Search over pressure for the target density of Sr2PtTeO6 (I4/m)

Objective: find the pressure at which the density of Sr2PtTeO6 (I4/m) reaches 7.325 g/cm³, within 0.010 g/cm³. Method: PBEsol calculations in CP2K. The set of permitted settings is 0, 2, 4 and 6 GPa. Runs outside this set are not possible.

At 0 GPa, the first result is 7.141 g/cm³.

Pressure raises the density. With the value too low, this points to 4 GPa as the next setting. Result: 7.328 g/cm³.

The target of 7.325 g/cm³ is met within tolerance, and the search stops here.